Among 15 crystals of space group R-3m, we look for one with an elastic constant C13 of 229 GPa, within 7 GPa. Each candidate is calculated in turn with PET-OMat-S in UPET 0.3.1. For each candidate, the volume per atom is already known from previous calculations:

| candidate | volume per atom (Å³) |
|---|---|
| CoPtSi2Ge2 | 15.66 |
| K4CuP2 | 34.02 |
| CoNi2RuSi8 | 13.64 |
| Ti3Co4Rh | 12.79 |
| ZrV4N5 | 9.43 |
| CuRhO2 | 11.99 |
| Ti2SiN | 12.65 |
| TaVB2 | 11.00 |
| ZrAlC2 | 11.51 |
| NiMo | 13.46 |
| LaMg2Pt9 | 18.23 |
| Zr6TiN7 | 11.78 |
| Ta5W2C7 | 11.02 |
| In2Fe3 | 16.07 |
| NiAuS2 | 17.75 |

The choice of candidate follows a pattern seen earlier for crystals of space group R-3m. Where the volume per atom is larger, the elastic constant C13 is mostly lower.

First comes LaMg2Pt9, whose elastic constant C13 is 106 GPa. To raise the result, we choose ZrV4N5, whose volume per atom of 9.43 Å³ is smaller. The calculation gives 226 GPa. Its value matches the target of 229 GPa within the tolerance, so this is the crystal the search looked for.